Which biaxial strain in the (001) plane gives ZrSiS (P4/nmm) the minimum optical phonon frequency we want

This search looks for the biaxial strain in the (001) plane that gives ZrSiS (P4/nmm) a minimum optical phonon frequency of 141 cm⁻¹, within 1 cm⁻¹. All runs use MACE-MPA-0+D3(BJ) in MACE. The available settings are -2.4, -1.2, 0, +1.2 and +2.4 %, and no others can be run.

The first run, at 0 %, gives 145 cm⁻¹. The value is too high, but one run does not show the direction. We try +1.2 % next and get 143 cm⁻¹.

A linear estimate based on the last two runs lands at about +2.4 %. The run at the nearest setting, +2.4 %, gives 138 cm⁻¹. This search finishes without a setting inside the tolerance. The closest result is 143 cm⁻¹, from +1.2 %. The target of 141 cm⁻¹ falls between the results of the neighbouring settings +1.2 % and +2.4 %, and a straight-line estimate places it near +1.7 %.

All runs mentioned so far are listed below in the order they were carried out.

```
strain (%),min. optical phonon at Γ (cm⁻¹)
0,145
1.2,143
2.4,138
```